This search looks for the share of Cl replaced by Br that brings the volume per atom of Ca2AsCl (P3m1) to 30.2 Å³, within 0.1 Å³, using PBEsol in VASP 6.6.1. Calculations are available at 0, 33.3, 66.7 and 100 % and at no other settings.

Starting at 33.3 %: 29.7 Å³.
Too low. With one point the direction is unknown, so the next run is at 100 %, giving 30.8 Å³.
Following a straight line through the last two runs, about 64 % should hit the target. At 66.7 %, the nearest setting available, the result is 30.2 Å³.
Close enough to 30.2 Å³, and the search stops here.